### Change in volume per atom across a set of silver-doped crystals that contain tungsten

Among 8 silver-doped crystals that contain tungsten, a crystal with a change in volume per atom within 0.10 % of 0.57 % is sought. Each candidate is calculated in turn with PBEsol, using the unnamed plane-wave code.

The distance to the site's neighbours of each candidate, known from earlier calculations, is listed below.

```
candidate  crystal structure                                                             defect  mean distance to neighbours (Å)
Ir3W                P6_3/mmc                                         Ag-doped, cell of 24 atoms                           2.7573
ZnWO4                   P2/c                                         Ag-doped, cell of 24 atoms                           2.2095
WSi2                  I4/mmm                                         Ag-doped, cell of 27 atoms                           2.6605
WO3                   P6/mmm                                         Ag-doped, cell of 24 atoms                           1.9903
MgWO4                   P2/c                                         Ag-doped, cell of 24 atoms                           2.2083
WN                   WC type                                         Ag-doped, cell of 36 atoms                           2.3397
MgW                     Cmmm  Ag-doped, −1% biaxial strain in the (010) plane, cell of 36 atoms                           2.9514
Rh3W                P6_3/mmc                                         Ag-doped, cell of 24 atoms                           2.7335
```

For silver-doped crystals that contain tungsten, earlier results indicate that the change in volume per atom is mostly smaller where the distance to the site's neighbours is larger. The choice of candidates follows this. We start with Ag-doped Rh3W, which gives 0.84 %. This is too high, so a crystal with a larger distance to the site's neighbours is next: Ag-doped Ir3W, with a distance to the site's neighbours of 2.7573 Å. It gives 0.63 %. This crystal meets the target of 0.57 % within the tolerance, and the search stops.